### Finding a crystal with a set formation energy among crystals that contain lanthanum

The task is to pick out, from 14 crystals that contain lanthanum, a crystal whose formation energy is -3.0240 eV/atom within 0.1000 eV/atom. Candidates are run one after another with PBEsol in SIESTA. Previously calculated mean nearest-neighbour distance per candidate:

| candidate | mean nearest-neighbour distance (Å) |
|---|---|
| La4P2Te3 (P-6m2) | 3.0985 |
| La2MgGeO6 (R-3) | 2.0284 |
| LiLaSnP2 (Pmmm) | 2.6820 |
| NaLaHf2O6 (P4/mmm) | 2.1909 |
| LaLuAl2O6 (Fm-3m) | 2.0163 |
| CaLa2SiO6 (R-3) | 1.9753 |
| CsLaSi4 (Pmmm) | 2.7091 |
| La3InB (Pm-3m) | 2.8504 |
| La2CdNiO6 (R-3) | 2.0164 |
| LaMg3 (Fm-3m) | 3.2156 |
| Ba2LaNbO6 (Pmm2) | 2.1364 |
| Ba2LaTaO6 (Pmm2) | 2.1373 |
| LaCoSeO2 (Pmm2) | 2.0825 |
| NaLaSi4 (Pmmm) | 2.6144 |

Within crystals that contain lanthanum, earlier results suggest that a larger mean nearest-neighbour distance mostly means a higher formation energy. Candidates picked with that in mind.

First candidate: LaCoSeO2, formation energy -1.8713 eV/atom. Result above target. Next candidate CaLa2SiO6, whose mean nearest-neighbour distance of 1.9753 Å is smaller. It gives -3.3377 eV/atom. A straight line through the last two results puts the target at a mean nearest-neighbour distance of about 1.9982 Å. Nearest of those left is LaLuAl2O6, at 2.0163 Å, and it gives -3.4644 eV/atom. This went the wrong way. LaLuAl2O6 does not follow the rule, so there is more to it than the mean nearest-neighbour distance. Search continues. Since the last result is too low, tried La2MgGeO6 (a larger mean nearest-neighbour distance, 2.0284 Å) and got -2.9958 eV/atom. This is the crystal sought (target -3.0240 eV/atom). Search stopped after four runs.